# Target isotopically pure lattice thermal conductivity at 300 K among crystals of space group I-4m2

Target: an isotopically pure lattice thermal conductivity at 300 K of 82 W/(m K), within 1 W/(m K), among 11 crystals of space group I-4m2. Each candidate is calculated in turn with PBEsol in the unnamed code. The table lists the transverse speed of sound of the candidates, taken from earlier calculations.

| candidate | transverse speed of sound (km/s) |
|---|---|
| Ga3In2Sb5 | 2.117 |
| Zn3Be2SeS4 | 3.272 |
| MgZn4Te5 | 1.954 |
| GaIn2SbAs2 | 2.148 |
| GaIn2Sb3 | 2.012 |
| AlGa2In2Sb5 | 2.175 |
| GaIn2Bi3 | 1.448 |
| Ga3In2N5 | 3.459 |
| Ga5In3Sb8 | 2.071 |
| AlGa2In2P5 | 3.165 |
| MgHg4S5 | 1.555 |

The choice is guided by earlier results for crystals of space group I-4m2: where the transverse speed of sound is higher, the isotopically pure lattice thermal conductivity at 300 K is mostly higher as well.

We start with Zn3Be2SeS4, which gives 26 W/(m K). The value is below the target. A candidate with a higher transverse speed of sound, Ga3In2N5 at 3.459 km/s, gives 82 W/(m K). This crystal satisfies the target within tolerance and is the one sought.